To find the biaxial strain in its plane at which WMoTe4 (single layer) has a mean nearest-neighbour distance of 2.7269 Å (within 0.0008 Å), I ran a series of PW91 calculations with GPAW. Runs are only possible at -0.8, 0, +0.8 and +1.6 %, so the answer has to come from one of those settings.

At +1.6 %, the first result is 2.7438 Å. Because stretching a crystal usually moves its atoms apart, a result that is too high points toward +0.8 %. Running that setting gives 2.7380 Å. Following a linear estimate based on the last two runs, the target lies near -0.73 %. The nearest available choice, -0.8 %, gives 2.7272 Å. That meets the target within the tolerance, so we can stop here.